# Target density for Cu2O (Pn-3m): a scan over pressure

The target is a density of 6.06 g/cm³ for Cu2O (Pn-3m), with a tolerance of 0.02 g/cm³. The setting varied is the pressure. Each run uses SevenNet-l3i5 in SevenNet. Runs were possible only at the settings 0, 2, 4 and 6 GPa.

A first calculation at 2 GPa returns 6.18 g/cm³. The result so far is too high. It is known that pressure raises the density. The next run therefore uses 0 GPa. It gives 6.06 g/cm³. This is close enough to the target value of 6.06 g/cm³. The search therefore ends.